A search of crystals that contain arsenic for a given minimum direct gap

Which of the 12 crystals that contain arsenic has a minimum direct gap of 2.058 eV? A result within 0.060 eV is accepted, and the minimum direct gap is obtained for each candidate separately from HSE06+D3(BJ) calculations in VASP 6.6.1. All structures used here had been relaxed beforehand, with PBEsol. The following table gives the known mean atomic mass of every candidate.

```
candidate    structure  mean atomic mass (u)
GaInAs2            R3m                    84
AlBSbAs            R3m                    59
Al2Ga3InAs6       P3m1                    69
CdGeAs2          I-42d                    84
In3AsP2           P3m1                    80
AlTlAsP           P3m1                    84
Al3InAs4           R3m                    62
In5SbAs2P2       I-4m2                    91
Al2Ga2InAs5      I-4m2                    68
Al3As2P           P3m1                    44
Ga5SbAs2P2       I-4m2                    68
AlGaSbAs           R3m                    73
```

Earlier results for crystals that contain arsenic show that those with a higher mean atomic mass mostly have a smaller minimum direct gap. This is used to guide the choice of the next candidate.

The first candidate is In5SbAs2P2, and its minimum direct gap is found to be 0.585 eV.

As the result is too low, Al3InAs4 is taken next, its mean atomic mass of 62 u being lower. The calculation gives 1.819 eV.

A straight-line estimate gives a mean atomic mass of approximately 56 u for the target. Of the candidates left, AlBSbAs lies nearest, at 59 u, and a value of 1.948 eV is found.

This is too low, so a crystal with a lower mean atomic mass is taken next: Al3As2P, whose mean atomic mass is 44 u. It gives 3.010 eV.

On the basis of the results obtained and the rule used to guide the search, the required crystal is expected to have a mean atomic mass between 44 u and 59 u. None of the candidates not yet calculated falls within this interval. The closest value found is that of AlBSbAs, 1.948 eV, and the search is therefore ended after four runs.